## Screening crystals of space group Amm2 that contain phosphorus by mean nearest-neighbour distance

This search goes through 10 crystals of space group Amm2 that contain phosphorus looking for a mean nearest-neighbour distance of 2.407 Å within 0.040 Å. The mean nearest-neighbour distance of each candidate comes from a separate GFN1-xTB calculation in tblite 0.8.0.

We already have the mean atomic mass of all candidates. Here it is:

| candidate | mean atomic mass (u) |
|---|---|
| Al2Ga2AsP3 | 45.16 |
| GaB5PN5 | 18.73 |
| Ga4SbAs2P | 72.68 |
| Al4SbAs2P | 51.31 |
| AlB5P6 | 22.24 |
| In4SbAs2P | 95.23 |
| B4AsP2N | 24.26 |
| B2PN | 16.65 |
| PdB3P3 | 33.11 |
| Ga4As3P | 66.83 |

In earlier results for crystals of space group Amm2 that contain phosphorus, the mean nearest-neighbour distance was mostly larger where the mean atomic mass was higher. We use that to pick the next candidate.

We start with Ga4SbAs2P, which gives 2.484 Å. The result is above the target. Next is Ga4As3P, whose mean atomic mass is lower at 66.83 u, and it comes out at 2.469 Å. Drawing a straight line through the two latest results, we expect the target near a mean atomic mass of 42.65 u. The closest remaining candidate is Al2Ga2AsP3 (45.16 u), which gives 2.402 Å. Since the value is within the tolerance, this is the crystal the search was meant to find.